Which biaxial strain in the (111) plane gives MgO (rock salt) a maximum zone-centre phonon frequency without LO shift of 369.7 cm⁻¹, within 4.0 cm⁻¹? Runs with PBEsol in VASP settle it. The search is limited to -1.5, 0, +1.5 and +3 %, as runs at other settings are not possible.

A run at 0 % yields 393.2 cm⁻¹. The value is above the target. With one run the direction is unknown, so a second run follows at +3 %. It gives 347.4 cm⁻¹. A linear estimate from the last two runs puts the target near +1.5 %. The closest setting, +1.5 %, gives 370.6 cm⁻¹. Close enough to the target. Search finished after three runs.